## MgSn2O5 (Cmcm): setting the band gap by strain along [010] under uniaxial stress

Goal: find the strain along [010] under uniaxial stress at which MgSn2O5 (Cmcm) has a band gap of 1.990 eV within 0.007 eV, using PBE calculations in SIESTA 5.4.2. Geometries come from an earlier relaxation with PBEsol. Runs are possible only at -1, 0, +1 and +2 %.

A first calculation at +2 % returns 1.847 eV. With the first run at a limit of the range and its value too low, the remaining choices all lie on one side. The run at 0 % yields 1.946 eV.

From the last two results, a straight line suggests roughly −0.9 %. The nearest choice is −1 %, which gives 1.989 eV. The target of 1.990 eV is met within the tolerance, and the search is complete after three runs.